## Setting the mean nearest-neighbour distance of CuW (P4/nmm) by adjusting the biaxial strain in the (100) plane

We want the biaxial strain in the (100) plane at which CuW (P4/nmm) has a mean nearest-neighbour distance of 2.5871 Å, give or take 0.0006 Å, and find it with PET-MAD-S 1.6 in UPET 0.3.1. Any answer must be taken from the settings that can actually be run, which are -1.6, -0.8, 0, +0.8 and +1.6 %.

The search begins with a run at +1.6 %, giving 2.5941 Å.

The value so far is too high. Since stretching a crystal usually moves its atoms apart, the next run moves to +0.8 %, which gives 2.5902 Å.

The linear estimate based on the last two results is about +0.16 %, so the next run is at 0 %, the nearest available setting. It gives 2.5872 Å.

That is within the tolerance, and the search is complete.